This search looks for the strain along [001] under uniaxial stress that gives LaTiAlPbO6 (F-43m) a volume per atom of 11.52 Å³, within 0.01 Å³. All runs use PBEsol in GPAW 26.7.0. Only a fixed set of settings is available for runs, namely 0, +1, +2 and +3 %.

We start at 0 % and get 11.43 Å³.

Given that stretching a crystal usually gives it more volume, and with the last value too low, the search moves on to +1 %. That run gives 11.47 Å³.

A linear estimate based on the last two runs lands at about +2.2 %. The run at the nearest setting, +2 %, gives 11.52 Å³.

The target of 11.52 Å³ is met within the tolerance, and the search ends here.